Here is the search for a formation energy of −1.40 eV/atom, within 0.10 eV/atom, among 16 crystals of three elements. The formation energy was calculated for one candidate at a time, with PBE+U in VASP. For guidance, the table below gives the known mean atomic mass of each candidate.

```
candidate  structure  mean atomic mass (u)
TlFe3O6         P2/c                 46.79
K2V9O19         C2/m                 28.02
GdNi6As4       P-6m2                 73.55
Eu4Br6O       P6_3mc                100.30
GdMn8Fe4      I4/mmm                 63.09
LiEuGe2         Pnma                 76.04
Gd2Al2Ga        Fdd2                 87.64
Y3MnO6        Cmc2_1                 41.77
EuTb2Ni2        C2/m                117.44
TiFeO3           R-3                 30.34
LiFe3O4         Ibam                 29.81
In2NiF8       P2_1/c                 40.03
Cr4PbO9         P2/c                 39.94
EuIr2As2      P3_221                137.25
DyVO4       I4_1/amd                 46.24
EuAl6Fe6        Immm                 49.92
```

Past results for crystals of three elements show the mean atomic mass and formation energy rising together for the most part, with a higher mean atomic mass generally meaning a higher formation energy. That shaped the order of the search.

1. I started with GdNi6As4, which came out at −0.46 eV/atom.
2. With the result too high, I turned to TlFe3O6, which has a lower mean atomic mass (46.79 u), and obtained −1.45 eV/atom.

So the answer is TlFe3O6, at −1.45 eV/atom, found in two runs.